Search for a target longitudinal speed of sound among crystals that contain calcium

Calculations with MACE-MPA-0 in MACE 0.3.16 are used to find which of 10 crystals that contain calcium has a longitudinal speed of sound of 6.16 km/s to within 0.07 km/s, treating one candidate at a time. Values of the volume per atom from earlier calculations are available for all candidates and are collected below.

| candidate | volume per atom (Å³) |
|---|---|
| CaTiO3 (cubic perovskite) | 11.8 |
| BaSr2Ca15 (C2/m) | 44.8 |
| Ca2ZnCdO4 (Cm) | 15.8 |
| BaCaZr2O6 (Pmm2) | 15.1 |
| SrCaZnN2 (Cmcm) | 17.9 |
| CaMg5Se6 (Cm) | 28.4 |
| CaLi2Si (Pm-3m) | 20.2 |
| CaRu2PbO6 (P4/mmm) | 12.5 |
| CaNbVO6 (P-1) | 13.6 |
| SrCaC2O6 (R-3) | 13.7 |

Among crystals that contain calcium, earlier results indicate that a larger volume per atom mostly goes with a lower longitudinal speed of sound. The search uses this as a guide.

For BaSr2Ca15, the first candidate, the result is 3.69 km/s.

This is below the target, so a crystal with a smaller volume per atom is taken next. The choice is CaLi2Si, whose volume per atom is 20.2 Å³, and it gives 5.66 km/s.

From the last two results, a straight line gives a volume per atom of about 14.0 Å³ as the estimate for the target. The candidate closest to it among those remaining is SrCaC2O6 (13.7 Å³), for which the calculation gives 5.88 km/s.

Since the value falls short of the target, the next candidate should have a smaller volume per atom. The calculation for CaTiO3, whose volume per atom is 11.8 Å³, gives 9.06 km/s.

As the value is too high, a candidate with a larger volume per atom is selected, namely CaNbVO6, with 13.6 Å³. Its result is 6.17 km/s.

This lies within the tolerance, and the crystal is accordingly the one being looked for.